We have 10 crystals of space group Pnnm. We want one with a density of 6.563 g/cm³, give or take 0.500 g/cm³. Each candidate is calculated separately with PBE in VASP. The table below lists the mean atomic mass of every candidate. These values are already known.

```json
[
  {"candidate": "Pt2As", "mean atomic mass (u)": 155},
  {"candidate": "Ge2S", "mean atomic mass (u)": 59},
  {"candidate": "TiTe2", "mean atomic mass (u)": 101},
  {"candidate": "Be2Cd", "mean atomic mass (u)": 43},
  {"candidate": "AlN2", "mean atomic mass (u)": 18},
  {"candidate": "Ti2C", "mean atomic mass (u)": 36},
  {"candidate": "V2O", "mean atomic mass (u)": 39},
  {"candidate": "Re2Te", "mean atomic mass (u)": 167},
  {"candidate": "KAs2", "mean atomic mass (u)": 63},
  {"candidate": "NiSi2", "mean atomic mass (u)": 38}
]
```

Here is a useful pattern from earlier results. Among crystals of space group Pnnm, the density is mostly higher when the mean atomic mass is higher. This guides the search. The search starts at NiSi2. There the density is 4.634 g/cm³. The target is higher than this. We move to a crystal with a higher mean atomic mass. That is Ge2S, at 59 u. The result is 4.915 g/cm³. The result is below what we want. We turn to KAs2, which has a higher mean atomic mass of 63 u. Its calculation gives 3.306 g/cm³. Here the rule of thumb fails. KAs2 moved us away from the target. The mean atomic mass does not explain everything. We continue. To bring the value up, I chose TiTe2, with a higher mean atomic mass of 101 u, and it gave 6.236 g/cm³. So this crystal matches the target of 6.563 g/cm³. We can stop the search now.